A target elastic constant C12 and where to find it among crystals of space group P4/mmm that contain platinum

We want a crystal with an elastic constant C12 of 203.88 GPa, give or take 7.00 GPa, from a set of 13 crystals of space group P4/mmm that contain platinum. Each candidate gets its own PBEsol calculation in Quantum ESPRESSO 7.5. Earlier calculations give the formation energy for each candidate:

| candidate | formation energy (eV/atom) |
|---|---|
| FeNiPt2 | −0.20 |
| ZnNiPt2 | −0.30 |
| TiAl2Pt | −0.71 |
| ZnPt | −0.57 |
| Al4Co2NiPt | −0.68 |
| VPt | −0.58 |
| K2PtCl4 | −1.39 |
| PtWMo2 | −0.08 |
| AlCuPt2 | −0.71 |
| PdPt | −0.03 |
| Ti2PtW | −0.55 |
| Al2PtRh | −1.00 |
| Al4CoPtRu2 | −0.74 |

For crystals of space group P4/mmm that contain platinum, the formation energy and the elastic constant C12 have mostly risen together in earlier results. So we pick candidates with that in mind.

1. The first candidate is PtWMo2. Its elastic constant C12 comes out at 250.97 GPa.
2. That is above the target. A crystal with a lower formation energy should help, so ZnNiPt2 (−0.30 eV/atom) is next, giving 192.65 GPa.
3. By a linear estimate, the target needs a formation energy of about −0.26 eV/atom. Among the remaining crystals, FeNiPt2 is closest at −0.20 eV/atom. Its result is 203.12 GPa.

That matches 203.88 GPa within the tolerance, so this is our crystal.